At which biaxial strain in the (0001) plane does the volume per atom of Ba3SrNb2O9 (P6_3/mmc) reach 16.574 Å³, within 0.020 Å³? Calculations with PET-OMat-S+D3(BJ) in UPET 0.3.1 answer this. Runs are possible only at -2.25, -1.5, -0.75 and 0 %.

Starting at 0 %, the result is 16.885 Å³.

The value is too high, and stretching a crystal usually gives it more volume. The next setting is therefore -0.75 %, with a result of 16.733 Å³.

From a straight line through the last two results, the target lies near -1.53 %. At -1.5 %, the closest available setting, the result is 16.577 Å³.

That is close enough to 16.574 Å³, and no further runs are made.